**Finding the biaxial strain in the (001) plane at which SrSbSe2F (P4/nmm) attains a chosen density**

At what biaxial strain in the (001) plane does SrSbSe2F (P4/nmm) reach a density of 5.46 g/cm³, within 0.01 g/cm³? I addressed this with a series of r2SCAN+D3(BJ) calculations in GPAW. Calculations can be carried out only at the following settings: -2.4, -1.2, 0, +1.2 and +2.4 %.

I began at 0 % and obtained 5.40 g/cm³. It is known that stretching a crystal usually lowers its density. As my value so far was too low, I moved to -2.4 %, where the calculation gave 5.53 g/cm³. A linear estimate from the last two runs places the target near -1.1 %. I therefore ran at -1.2 %, the closest setting available, and obtained 5.46 g/cm³. With this value inside the tolerance, I stopped the search after three runs in total.